## Screening crystals of two elements for a target c-axis thermal expansion coefficient at 300 K

This search covers 10 crystals of two elements. The target is a c-axis thermal expansion coefficient at 300 K of 17.94 ×10⁻⁶/K, within 0.60 ×10⁻⁶/K. PBEsol calculations in VASP 6.6.1 are run for one candidate at a time.

The candidates and their shear moduli, known from earlier calculations, are shown in the table below.

```
candidate,shear modulus (GPa)
Hg2Ir (P4/mmm),53.04
SnC (wurtzite),90.13
BaO (P6_3/mmc),14.56
SrSi2 (I4_1/amd),41.29
SiO2 (rutile),211.48
NbW2 (I4/mmm),122.99
NbMo2 (I4/mmm),105.27
InN (wurtzite),53.67
SiO2 (P3_221),39.48
CdS (NiAs type),16.26
```

For crystals of two elements, earlier results link the shear modulus and the c-axis thermal expansion coefficient at 300 K. Where the shear modulus is higher, the c-axis thermal expansion coefficient at 300 K is mostly smaller. This guides the selection.

1. We start with SnC. The calculation gives 4.26 ×10⁻⁶/K.
2. The target is higher than this result. A candidate with a lower shear modulus is therefore chosen. BaO, at 14.56 GPa, gives 18.18 ×10⁻⁶/K.

This matches the target of 17.94 ×10⁻⁶/K within the tolerance. It is the crystal that was sought.